On the strain along [100] under uniaxial stress at which Al2GaN3 (Cm) attains a set volume per atom

Target: a volume per atom of 11.174 Å³ for Al2GaN3 (Cm), within 0.009 Å³, reached by adjusting the strain along [100] under uniaxial stress. Each run is a PBE calculation in VASP. No settings other than 0, +1, +2 and +3 % are available for runs.

First, 0 % is tried, giving 11.007 Å³. The value so far is too low. Since stretching a crystal usually gives it more volume, +2 % was run next. It gave 11.123 Å³.

A straight line through the last two runs reaches the target at about +2.9 %. The nearest available setting, +3 %, gives 11.180 Å³. With this, the target of 11.174 Å³ is matched within the tolerance. The search ends here.